The task is to find the pressure at which the lattice parameter b of Al7Cu (C2/m) reaches 5.5033 Å, within 0.0060 Å. Each run is a PBEsol calculation in VASP 6.6.1. Calculations can be performed at 0, 1.5, 3 and 6 GPa only.

At 0 GPa, the first run yields 5.6227 Å. The current value is too high. Since pressure usually shortens the lattice parameters, the next run uses 3 GPa, which gives 5.5572 Å.

A straight line through the last two runs reaches the target at about 5.5 GPa. The nearest available setting is 6 GPa, which gives 5.5044 Å. The result matches the target 5.5033 Å within the tolerance, so no further runs are needed.